## The effective electron mass across crystals of three elements and the search for a desired value

Among 10 crystals of three elements, we seek one whose effective electron mass is 0.53 mₑ within 0.02 mₑ, calculating candidates one by one with PBEsol in GPAW 26.7.0. For each candidate the band gap has been computed before, and the results are set out here.

| candidate | structure | band gap (eV) |
|---|---|---|
| Na2CuBr3 | P-3m1 | 1.37 |
| MgCO3 | R-3c | 4.99 |
| ZnCd4Se5 | Cm | 0.56 |
| NaAgBr2 | P4/mmm | 0.79 |
| TiCu4S4 | I-42m | 1.40 |
| CdSnF6 | R-3 | 3.93 |
| LiAgCl2 | R-3m | 2.42 |
| CsLiSe2 | P6_3/mmc | 1.02 |
| MgIn2S4 | spinel | 1.74 |
| MgZnSe2 | R-3m | 0.30 |

Which candidate to try is decided with reference to crystals of three elements, for which earlier work shows that a larger band gap is mostly accompanied by a larger effective electron mass.

Starting with NaAgBr2, one obtains an effective electron mass of 0.22 mₑ.

This is too low, so a crystal with a larger band gap is taken next: MgIn2S4, whose band gap is 1.74 eV. It gives 0.38 mₑ.

A linear estimate places the target at a band gap of about 2.63 eV, and the remaining candidate nearest to it is LiAgCl2, whose band gap is 2.42 eV. Its result is 0.37 mₑ.

With LiAgCl2, the value has moved in the wrong direction, so factors other than the band gap must play a part. The search goes on. To raise the result, a candidate with a larger band gap is needed, and CdSnF6 (3.93 eV) is calculated next, giving 0.52 mₑ.

As the value lies within the tolerance of the target, this crystal is the one sought, found after four runs.